The goal is a mean nearest-neighbour distance of 2.5942 Å, within 0.0020 Å, for V (bcc). The setting to adjust is the pressure, and each run uses PBE in Quantum ESPRESSO 7.5. You may choose from 0, 2.5, 5, 7.5 and 10 GPa, and no other settings are possible.

The first run, at 5 GPa, gives 2.5730 Å.

So far the result is too low, and it is known that pressure usually brings the atoms closer together. The search therefore continues with 0 GPa and obtains 2.5954 Å.

That is close enough to 2.5942 Å to lie within the tolerance, so the search stops after two runs.

Between the runs, an interpolation puts the exact value of 2.5942 Å at about 0.27 GPa.